### Screening crystals of four elements by transverse speed of sound

Which of 12 crystals of four elements has a transverse speed of sound of 3.29 km/s, within 0.06 km/s? We answer this by calculating the transverse speed of sound with GFN1-xTB in tblite 0.8.0, one candidate after the other.

We already have the mean atomic mass for all candidates, as listed here.

| candidate | mean atomic mass (u) |
|---|---|
| NbSi3Ge3C (R3m) | 50.88 |
| In6As3P2N (P31m) | 82.47 |
| Si3Ge2SnC2 (Pmm2) | 46.53 |
| AlGa6Sb2As5 (Cm) | 75.96 |
| In4BiAsP2 (R3m) | 100.64 |
| Al3Ga2InP6 (Cm) | 43.42 |
| AlGaIn4P6 (P3m1) | 61.82 |
| In3TlAs3P (Amm2) | 100.57 |
| Al4Ga4As3P5 (Cm) | 47.90 |
| Sc2Ga5InN8 (P-42m) | 41.59 |
| Al5InAsP5 (R3) | 39.96 |
| Al3GaIn2P6 (P3m1) | 47.18 |

In earlier results for crystals of four elements, the transverse speed of sound has mostly been lower where the mean atomic mass is higher, so the mean atomic mass serves as a guide for picking candidates.

The search begins with Sc2Ga5InN8, whose transverse speed of sound is 2.64 km/s. That is too low, so the next candidate has a lower mean atomic mass: Al5InAsP5, with 39.96 u. It gives 3.28 km/s. This crystal therefore meets the target of 3.29 km/s, and the search is complete after two runs.